At what pressure does Ga2In2Te3Se (Pmm2) have a mean nearest-neighbour distance of 2.856 Å, within 0.004 Å? MACE-MPA-0 runs in MACE 0.3.16 are used to find out. At 0, 1.5, 3 and 4.5 GPa a run is possible, and at no other setting.

At 0 GPa, the first result is 2.943 Å. So far the result is too high, and pressure usually brings the atoms closer together. That points to 1.5 GPa, which gives 2.910 Å.

By a linear estimate, the target lies near 4.0 GPa. The next run uses the nearest setting, 4.5 GPa, and returns 2.858 Å. Close enough to 2.856 Å. The search stops after three runs.